Target volume per atom for AlIn3N4 (P3m1): search over the share of Al replaced by Ga

We search for the share of Al replaced by Ga that brings the volume per atom of AlIn3N4 (P3m1) to 14.07 Å³ ± 0.01 Å³. All runs use LDA in CP2K 2026.2. The choice of setting is limited to 0, 33.3, 66.7 and 100 %.

The search begins at 0 %, which gives 13.99 Å³.
The starting setting was at the edge of the range, and its value is too low. So the search can only move one way. Next is 66.7 %, with a result of 14.16 Å³.
From a straight line through the last two points, the target lies at about 31 %. The run at 33.3 % gives 14.07 Å³.
This is within the tolerance, so the search ends.